**Screening crystals of two elements by effective electron mass**

Among 12 crystals of two elements, one with an effective electron mass of 0.616 mₑ is sought, within 0.010 mₑ. The candidates are calculated one by one with GLLB-SC in GPAW 26.7.0. The crystal structures were relaxed with PBEsol before these calculations. For reference, the table gives the minimum direct gap of all candidates. The numbers are from earlier calculations.

```
candidate            minimum direct gap (eV)
AlP (zinc blende)                        4.7
Li3Sb (Fm-3m)                            3.5
Na2S (antifluorite)                      5.7
CaSe (rock salt)                         4.9
LiCl (rock salt)                        10.6
MgF2 (rutile)                           12.7
SiTe2 (I-42d)                            2.0
RbI (rock salt)                          7.3
RbO (P6_3/mmc)                           5.3
CaF2 (fluorite)                         13.3
BeTe (zinc blende)                       4.9
CdSe (wurtzite)                          1.5
```

For crystals of two elements, earlier data link minimum direct gap and effective electron mass. A larger minimum direct gap mostly comes with a larger effective electron mass. The search follows this link.

For CaSe, the first candidate, the effective electron mass is 0.399 mₑ. The value is too low. The next crystal, RbI, has a larger minimum direct gap of 7.3 eV. The result is 0.370 mₑ. RbI did not follow the tendency. Its result is further from the target. The minimum direct gap is not the whole story, and the search goes on. We are below the target, and a crystal with a larger minimum direct gap comes next: LiCl, at 10.6 eV. Its result is 0.488 mₑ. This is too low. So a crystal with a larger minimum direct gap is next: MgF2, with 12.7 eV. It gives 0.604 mₑ. The last two results, joined by a straight line, suggest a minimum direct gap of about 12.9 eV. CaF2 is nearest among those left, at 13.3 eV. It gives 0.618 mₑ. This matches the target of 0.616 mₑ within the tolerance. The search ends with this crystal.